The aim is to find the shear strain between [0001] and [1-100] at which the band gap of Te (P3_121) reaches 0.252 eV, within 0.008 eV. This is determined by calculations with LDA in FLEUR. The geometries were taken from an earlier relaxation carried out with HSE06. Runs can be carried out at 0, +1.5, +3 and +4.5 % only.

The first run, at 0 %, gives 0.419 eV. At the extreme setting used first, the computed value is too high. The remaining settings lie on a single side, and +1.5 % is taken next. It gives 0.374 eV. A linear estimate based on the last two results places the target near +5.6 %. The run is made at the closest available setting, +4.5 %, and yields 0.256 eV. This result is within the tolerance, and the search ends after three runs.